Question: which of 9 crystals of three elements has a volume per atom of 14.0 Å³, within 0.5 Å³? The volume per atom is calculated with optB86b-vdW in VASP, one candidate at a time.

Each candidate's mean atomic mass, known in advance, is given below.

| candidate | structure | mean atomic mass (u) |
|---|---|---|
| Ge7Pb3C2 | Cm | 96 |
| Zn2CdO3 | Imm2 | 49 |
| Hf2TiC3 | I4/mmm | 73 |
| LaIr3Ge2 | P6/mmm | 143 |
| GaAgTe2 | P-4m2 | 108 |
| Ni5SiAs | P4/mmm | 57 |
| Pt3TeSe5 | P3m1 | 123 |
| HfPbO3 | P4mm | 87 |
| CuPtSn2 | P-3m1 | 124 |

Earlier results for crystals of three elements show that those with a higher mean atomic mass mostly have a larger volume per atom. This guides the choice.

For Zn2CdO3, the first candidate, the volume per atom is 13.4 Å³. The value falls short of the target, so the choice moves to a higher mean atomic mass. Ni5SiAs (57 u) gives 11.8 Å³. Ni5SiAs moved the result away from the target, against the rule of thumb. So mean atomic mass is not all that counts. The search continues. To raise the result, the next crystal has a higher mean atomic mass: HfPbO3, 87 u, giving 14.2 Å³. This matches the target of 14.0 Å³, so this crystal is the one sought. The search ends after three runs.